Calculations with PBEsol in VASP are used to determine the pressure at which the lattice parameter a of TiSiO4 (P2/c) equals 5.125 Å, within 0.004 Å. Only a limited set of settings is available for the calculations, namely 0, 4, 8 and 16 GPa.

The search is begun at 0 GPa, where 5.159 Å is found. The next setting is fixed by the observation that pressure usually shortens the lattice parameters. As the present value is too high, the run is made at 4 GPa. It gives 5.136 Å. The change was in the right direction but too small. A run at 16 GPa, further along, yields 5.082 Å. A straight-line estimate from the last two runs gives approximately 6.4 GPa. The nearest possible setting, 8 GPa, is taken, and a value of 5.116 Å results. Between 4 GPa and 8 GPa, which are neighbours among the available settings, the result passes through 5.125 Å. Neither value is within the tolerance, however. The setting 8 GPa comes closest, giving 5.116 Å. If a straight line is drawn between the two results, the target is met at about 6.2 GPa.